### Matching a target formation energy within a set of crystals of 5 elements

Among 13 crystals of 5 elements, the goal is a formation energy of -3.036 eV/atom, within 0.100 eV/atom. Candidates are calculated individually with PBEsol using the unnamed plane-wave code. From earlier calculations, the volume per atom of each candidate is already known:

| candidate | volume per atom (Å³) |
|---|---|
| Ba4ZrHf2TiO12 (I4/mmm) | 13.945 |
| Mg2GeSnAs2P2 (C2) | 24.644 |
| K2Li3TlI3Br3 (Cm) | 30.002 |
| ScAlIn4As5N (P3m1) | 24.884 |
| Au4SiPbSb2P2 (Amm2) | 22.857 |
| Ba4Mg2In2SiGe3 (Fmm2) | 30.133 |
| BaSrZrHfO6 (P4/nmm) | 14.236 |
| Ba2SrTi4PbO12 (I4/mmm) | 12.213 |
| Zr3HfSi4Se2S2 (I4mm) | 17.239 |
| Sr2CaMgCu4As4 (C2/m) | 19.671 |
| AlAgSiTe3Se (P1) | 28.157 |
| Zr2Hf4SiGeO16 (P-4m2) | 12.191 |
| KLaScTaO6 (P4mm) | 13.111 |

Among crystals of 5 elements, the earlier results show a trend: a larger volume per atom mostly comes with a higher formation energy. This tells us where to look. First up is Ba4Mg2In2SiGe3, and its formation energy is -0.454 eV/atom. That is too high, so the next candidate should have a smaller volume per atom: Zr3HfSi4Se2S2, with 17.239 Å³. It gives -1.226 eV/atom. The value is above the target. A crystal with a smaller volume per atom is needed, so I took Ba2SrTi4PbO12 (volume per atom of 12.213 Å³), and it gives -3.017 eV/atom. This crystal matches the target within tolerance, which ends the search.